The question is at which biaxial strain in the (001) plane the density of Ba3ZrTi2O9 (Cmmm) reaches 6.14 g/cm³, within 0.01 g/cm³. Calculations with PET-OMat-S+D3(BJ) in UPET 0.3.1 answer it. Calculations are available only at -2.4, -1.6, -0.8 and 0 %, so the answer must be chosen from these settings.

In the first run, at 0 %, the value obtained is 6.07 g/cm³.

Because stretching a crystal usually lowers its density, a value that is too low calls for a move to -1.6 %. That setting gives 6.20 g/cm³.

The last two points, joined by a straight line, meet the target at roughly -0.86 %. The closest available setting is -0.8 %, with a result of 6.14 g/cm³.

The target is reached at -0.8 %, where the value is 6.14 g/cm³. In all, three runs were needed.